Finding the biaxial strain in the (0001) plane that gives HfNCl (R-3m) a chosen minimum direct gap

Using VASP with PBE+D3(BJ), we search for the biaxial strain in the (0001) plane at which HfNCl (R-3m) reaches a minimum direct gap of 2.479 eV, within 0.006 eV. Calculations are available only at the following settings: 0, +0.5, +1 and +1.5 %.

The search begins at 0 %, where the result is 2.526 eV.

Since the first run already sat at one end of the range of settings and its value was too high, the remaining candidates all lie on one side of it. Of these, +0.5 % comes next, and it gives 2.482 eV. This lies close enough to the target, and we stop here.